At which biaxial strain in the (0001) plane does the in-plane stress of Zr2Hf3C2N3 (R3m) reach 6.7 GPa, within 0.7 GPa? Calculations with PET-OMAD-S in UPET answer this. Calculations are available only at -1.6, -0.8, +0.8 and +1.6 %.

A first run at +0.8 % yields 3.4 GPa.

So far the value is too low, and more stretching needs more tensile stress. This points to +1.6 %, which gives 6.6 GPa. The result is within the tolerance, so the search stops here, after two runs.